## Tuning the volume per atom of SiC (R3m) by adjusting the strain along [1-100] under uniaxial stress

We want to find the strain along [1-100] under uniaxial stress at which SiC (R3m) has a volume per atom of 10.47 Å³, allowing a tolerance of 0.02 Å³. The calculations use PBEsol in VASP 6.6.1. Only the settings 0, +1.5, +3 and +4.5 % were available for the runs.

Starting at 0 %, we obtain 10.35 Å³. With the value too low, the choice of the next setting follows from the fact that stretching a crystal usually gives it more volume. Accordingly, +3 % is tried next, and it yields 10.57 Å³. From a straight line through the latest two values, the target falls at roughly +1.6 %. Running the nearest setting, +1.5 %, gives 10.46 Å³. This lies within the tolerance, which completes the search.